This section describes a search among 13 point defects in crystals that contain indium for one whose maximum gap near the Fermi level equals 1.083 eV, within 0.030 eV. Each candidate is calculated individually with PBE+D3(BJ) in CP2K. Earlier calculations provide the change in volume per atom for every candidate, as summarised in the following table.

```
candidate    crystal structure                                          defect  change in volume (%)
GaIn2AsP2                 P3m1                      Cd-doped, cell of 24 atoms                  1.48
AlGaInSb3                 Imm2                                        6.67% Ge                 -1.57
InSb3Te3Se3                R3m                                        16.7% Sn                 -0.63
AlInAsP                   Pmm2  25% S, −1.5% biaxial strain in the (001) plane                  0.89
AlGaInP3                  P3m1                      Cd-doped, cell of 36 atoms                  0.94
Ga2In3As2P3                 Cm                       S-doped, cell of 30 atoms                  1.35
In2CdSe4                  Aem2                                        12.5% Sn                  1.06
Al3In2As5                 Imm2                                          10% Ge                  0.31
In2Si2O7                  C2/m                                         14.3% N                  1.80
AlInP2                     R3m                                        14.3% Sn                  2.37
In2SeS                   P-6m2                                          25% Cd                  0.62
GaIn3AsP3                 Pmm2                                        8.33% Cd                 -0.30
In4AsP3                   Amm2                       S-doped, cell of 32 atoms                  0.33
```

In earlier results for point defects in crystals that contain indium, those with a larger change in volume per atom have mostly shown a larger maximum gap near the Fermi level. The search makes use of this relation when selecting candidates. The search begins with In2CdSe4 with 12.5% Sn. Its maximum gap near the Fermi level is calculated to be 0.453 eV. Being below the target, this result points to a crystal with a larger change in volume per atom. AlInP2 with 14.3% Sn, whose change in volume per atom is 2.37 %, gives 1.073 eV. This crystal is therefore the one sought, and the search ends after two runs.